Which strain along [001] under uniaxial stress gives ZrHfSi2O8 (I-4) the uniaxial stress we want?

For ZrHfSi2O8 (I-4), the aim is a uniaxial stress of 2.71 GPa, within 0.60 GPa. The question is what strain along [001] under uniaxial stress gets there, and PBEsol calculations in Quantum ESPRESSO 7.5 answer it. Here the choice is restricted: a run can be set up at -2, -1, +1 and +2 %, but nowhere else.

To begin with, a calculation at +2 % yields 5.06 GPa. The result so far is too high, and physics points the way: more stretching needs more tensile stress. Moving accordingly to -1 % gives -2.87 GPa. The last two points, joined by a straight line, suggest about +1.1 %. Taking the nearest setting, +1 %, the result is 2.64 GPa. That meets the target within the tolerance, so no further runs are needed.